Using PBEsol in the unnamed plane-wave code, we calculate the band gap of 11 crystals that contain gallium one by one until we find a band gap of 0.44 eV within 0.03 eV. The mean nearest-neighbour distance of every candidate is already known from previous calculations. The values are collected here:

| candidate | mean nearest-neighbour distance (Å) |
|---|---|
| Al2GaB2As5 (Imm2) | 2.281 |
| Ga2InP3 (P6_3mc) | 2.386 |
| Ga7InN8 (P3m1) | 1.955 |
| GaAuPd2Sn (P3m1) | 2.603 |
| AlGaCd2As2S2 (Pm) | 2.401 |
| BaAl2Ga2 (Cmm2) | 2.796 |
| GaInN2 (P-3m1) | 2.068 |
| TiGaRu2 (P4/mmm) | 2.609 |
| AlGa2 (fluorite) | 2.659 |
| Ga5InN6 (P3m1) | 1.957 |
| Ga2AsN (R3m) | 2.089 |

Previous results for crystals that contain gallium indicate that the band gap is mostly smaller when the mean nearest-neighbour distance is larger. That helps us choose among the candidates. The first candidate is BaAl2Ga2, and its band gap comes out as 0.00 eV. With the value too low, the next choice is GaAuPd2Sn, which has a smaller mean nearest-neighbour distance of 2.603 Å and gives 0.00 eV. The result is below target, so Al2GaB2As5, with a smaller mean nearest-neighbour distance of 2.281 Å, is next. It gives 0.26 eV. Drawing a straight line through the last two results, we expect the target at a mean nearest-neighbour distance of roughly 2.058 Å. We take GaInN2 (2.068 Å) and obtain 0.42 eV. This is the crystal that meets the target of 0.44 eV, so the search is complete.